Which of the crystals of space group P4/mmm has the wanted mean nearest-neighbour distance

The task is to find, among 11 crystals of space group P4/mmm, one whose mean nearest-neighbour distance is 2.191 Å within 0.030 Å. The mean nearest-neighbour distance comes from MACE-MPA-0 calculations in MACE, run for one candidate at a time.

The following list gives the mean atomic mass of each candidate, known in advance.

| candidate | mean atomic mass (u) |
|---|---|
| SnPb3Se4 | 132 |
| Sr2ZrTiSe6 | 79 |
| Ti2CuIr | 88 |
| In2AsBr3 | 91 |
| W2MoO9 | 51 |
| Al2CuRu3 | 70 |
| NdGdV2O6 | 50 |
| LiHf2AlO6 | 49 |
| CuPt | 129 |
| FeNi2Pt | 92 |
| Ba2ScSbO6 | 54 |

Among crystals of space group P4/mmm, a higher mean atomic mass has mostly gone with a larger mean nearest-neighbour distance in earlier results, so the next candidate is chosen accordingly. The first candidate is FeNi2Pt, with a mean nearest-neighbour distance of 2.601 Å. That is too high, so the next pick has a lower mean atomic mass: Ba2ScSbO6, with 54 u. It gives 2.208 Å. With this result inside the tolerance, the search is complete after two runs.